**On the pressure at which PtIrRuMo3 (Amm2) attains a prescribed lattice parameter c**

To find the pressure that brings the lattice parameter c of PtIrRuMo3 (Amm2) to 14.31 Å within 0.01 Å, a series of r2SCAN calculations was run in VASP 6.6.1. Calculations are, however, available only at 0, 4, 8, 12 and 16 GPa, so the answer must be drawn from these settings alone.

The first run, at 0 GPa, gives 14.46 Å. It is known that pressure usually shortens the lattice parameters. As the result obtained so far is too high, the search moves accordingly to 4 GPa, where the value is 14.39 Å. Taking the last two results to lie on a straight line gives an estimate of about 8.6 GPa, and the run is made at the nearest available setting, 8 GPa. It gives 14.33 Å. The change was in the right sense but too small, and 16 GPa, beyond the last setting, is tried next. This yields 14.21 Å. The results at 8 GPa and 16 GPa fall on either side of the target. A run at the intermediate setting 12 GPa gives 14.27 Å. Between the neighbouring settings 8 GPa and 12 GPa the result passes through the target of 14.31 Å, but neither setting brings it within the tolerance. The nearest result is that of 8 GPa, namely 14.33 Å. Interpolating linearly, the target would be reached at approximately 9.3 GPa.

A complete record of the runs, in the order made, is given in the table below.

| pressure (GPa) | c (Å) |
|---|---|
| 0 | 14.46 |
| 4 | 14.39 |
| 8 | 14.33 |
| 16 | 14.21 |
| 12 | 14.27 |